**Search for a target formation energy among crystals of space group Pmmm that contain arsenic**

Among 9 crystals of space group Pmmm that contain arsenic, I want the one whose formation energy comes to 0.15 eV/atom within 0.01 eV/atom. The formation energy is calculated with PBE in GPAW 26.7.0, candidate by candidate. From earlier calculations I already have the volume per atom of each candidate:

```
candidate  volume per atom (Å³)
MgAlCuAs2                  22.6
AlCuPbAs2                  26.6
NaCaAlAs2                  29.3
AlCuSnAs2                  23.6
CaLiAlAs2                  27.0
AlCuGeAs2                  20.4
CaAlCuAs2                  26.1
Ta3As5                     17.3
CaAlAgAs2                  27.8
```

I go by a trend from earlier results for crystals of space group Pmmm that contain arsenic: the ones with a larger volume per atom mostly have a lower formation energy. I begin with CaAlAgAs2 and get -0.14 eV/atom. Since the value is too low, I pick AlCuGeAs2, whose volume per atom is smaller at 20.4 Å³. Result: 0.22 eV/atom. Linear estimate: a volume per atom of about 21.8 Å³. Among the remaining crystals MgAlCuAs2 comes closest at 22.6 Å³. It gives 0.02 eV/atom. No match found. I made three runs in total. The data so far and the search rule suggest the crystal should have a volume per atom from 20.4 Å³ to 22.6 Å³, but every candidate left untried falls outside that range. The closest was AlCuGeAs2 (0.22 eV/atom).